The question is which biaxial strain in the (0001) plane gives Ga4TeSe3 (P3m1) a minimum direct gap of 0.912 eV, with a tolerance of 0.020 eV. r2SCAN+rVV10 calculations in VASP settle it. The structures used here had earlier been relaxed with PBE+D3(BJ). Runs are restricted to -0.5, 0, +0.5 and +1 %, and the search is confined to these settings.

At 0 %, the first calculation gives 0.839 eV. The value is too low. One run gives no direction, so the next run is at +1 %, giving 0.608 eV. By a straight line through the last two runs, the target lies at about −0.32 %. Taking the nearest setting, −0.5 %, the result is 0.955 eV. Between the adjacent settings −0.5 % and 0 % the result crosses 0.912 eV, but neither lands within the tolerance, so no available setting fits. The nearest result is 0.955 eV, from −0.5 %. A straight line through both results meets the target at roughly −0.31 %.